Tuning the bulk modulus of SiSnC2 (R3m) through the share of Si replaced by Ge

For SiSnC2 (R3m), the bulk modulus is to be brought to 140 GPa, within 1 GPa, by varying the share of Si replaced by Ge. Calculations with PBE in the unnamed plane-wave code supply the values. Calculations are available only at 0, 33.3, 66.7 and 100 %.

The search begins at 0 %, which gives 158 GPa. A value too high at the extreme setting leaves settings on one side only. Of these, 66.7 % comes next. Its result is 146 GPa. The direction was right and the step too short. At 100 %, further on, the value is 140 GPa. The search ends here, after three runs. The result is within the tolerance.

The following table summarises each run in turn, from first to last.

```
share replaced (%),bulk modulus (GPa)
0,158
66.7,146
100,140
```